Finding the biaxial strain in the (110) plane that gives WSi2 (I4/mmm) a chosen density

Using VASP 6.6.1 with MS0, we search for the biaxial strain in the (110) plane at which the density of WSi2 (I4/mmm) equals 9.85 g/cm³ within 0.01 g/cm³. Calculations are possible at -0.5, 0, +0.5 and +1 %, but not at any setting in between.

The first calculation is made at 0 % and gives 9.93 g/cm³. The current value is too high, and stretching a crystal usually lowers its density. This points towards +1 %, where the result is 9.77 g/cm³. A linear estimate from the last two runs puts the target at about +0.50 %. The nearest setting we can use is +0.5 %, giving 9.85 g/cm³. The target of 9.85 g/cm³ is met within the tolerance, and the search ends here.